### How the density of NbVN2 (P-6m2) responds to biaxial strain in the (11-20) plane

We seek the biaxial strain in the (11-20) plane for which the density of NbVN2 (P-6m2) equals 6.996 g/cm³ within 0.010 g/cm³. The calculations are done with PET-OMat-S using UPET. Runs were possible only at the settings 0, +1, +2 and +3 %.

We begin at +1 %. The result is 7.194 g/cm³.

The result so far is too high. It is known that stretching a crystal usually lowers its density. The next run therefore uses +3 %. It gives 6.998 g/cm³.

The tolerance is met, and the search stops after two runs.